Screening crystals with the wurtzite structure for a target band gap

Which of 13 crystals with the wurtzite structure has a band gap within 0.10 eV of 7.69 eV? Candidates are calculated one by one with PBEsol in FLEUR MaX-R8.1. All structures had previously been relaxed with r2SCAN. For each candidate, the mean atomic mass is available in advance:

| candidate | mean atomic mass (u) |
|---|---|
| GaSb | 96 |
| MgO | 20 |
| GeC | 42 |
| SnC | 65 |
| NbN | 53 |
| CdTe | 120 |
| SiGe | 50 |
| ZnTe | 96 |
| LiF | 13 |
| HgTe | 164 |
| WN | 99 |
| InSb | 118 |
| MnO | 35 |

The candidates are crystals with the wurtzite structure. For such crystals with the wurtzite structure, earlier results link a higher mean atomic mass with a smaller band gap in most cases. The choice relies on this link.

1. ZnTe is calculated first and gives 1.16 eV.
2. Since the value is below the target, a crystal with a lower mean atomic mass is chosen next. This is LiF (13 u), which gives 7.71 eV.

The value falls inside the tolerance. This is the crystal the search was for.